**Target strain normal to the plane of V2W2Te3S5 (Cm): search over biaxial strain in the (100) plane**

For V2W2Te3S5 (Cm), the biaxial strain in the (100) plane is varied until the strain normal to the plane is −1.32 % within 0.20 %. All runs use PBE+D3(BJ) in the unnamed plane-wave code. The available settings are limited to -2.4, -1.2, +1.2 and +2.4 %.

The search starts at −2.4 %, with a result of 2.22 %. The current value is too high. It is known that a crystal that is stretched in a plane usually gets thinner across it. The next setting is therefore −1.2 %, giving 1.02 %. A linear estimate through the last two results gives about +1.1 %. Nearest available is +1.2 %: −0.72 %. Taking the last two runs as a straight line, the target falls at about +2.0 %. The closest setting available, +2.4 %, yields −1.41 %. That is close enough to the target, so the search stops here.